The target is a minimum direct gap of 3.0 eV, within 0.1 eV, among 12 crystals that contain cadmium. Each candidate is calculated in turn with LDA, using SIESTA. All structures were first relaxed with r2SCAN. Below, the candidates appear with their mean atomic mass, which is known in advance.

| candidate | mean atomic mass (u) |
|---|---|
| Cd5HgS6 (Cm) | 79.6 |
| ZnCd2Se3 (I-4m2) | 87.9 |
| CdPbTeS (R3m) | 119.8 |
| Cd2HgF6 (P-3m1) | 59.9 |
| TiCd2SnO6 (R3) | 48.7 |
| Mg3Cd3Te4S2 (Pm) | 82.1 |
| Zn2Cd2SeS3 (P3m1) | 66.3 |
| Sc4ZnCdO8 (F-43m) | 34.7 |
| Zn2CdHg3Se3S3 (P31m) | 98.2 |
| Cd2Pb3Se5 (C2/m) | 124.1 |
| Mg2CdGeO4 (Cm) | 37.2 |
| MgZnCd4Te6 (Cm) | 108.7 |

Among crystals that contain cadmium, a higher mean atomic mass has mostly gone with a smaller minimum direct gap in earlier results, and the search uses this to choose. Cd2HgF6 comes first. Its minimum direct gap is 1.9 eV. The value is below the target. A candidate with a lower mean atomic mass, Sc4ZnCdO8 at 34.7 u, gives 3.0 eV. With this result, the crystal sought has been found, and the search stops after two runs.